# Search over pressure for a chosen lattice parameter c of Li2AgP (P6_3/mmc)

The question is which pressure brings the lattice parameter c of Li2AgP (P6_3/mmc) to 7.523 Å, within 0.010 Å. Each run uses MACE-MPA-0 in MACE 0.3.16. The search is limited to runs at 0, 1.5, 3 and 4.5 GPa.

At 0 GPa, the result is 7.706 Å. It is known that pressure usually shortens the lattice parameters. With the current value too high, the next setting is 1.5 GPa, giving 7.610 Å.

A straight line through the last two runs reaches the target at about 2.9 GPa. The nearest available setting, 3 GPa, gives 7.520 Å. The result lies within tolerance, and the search is complete after three runs.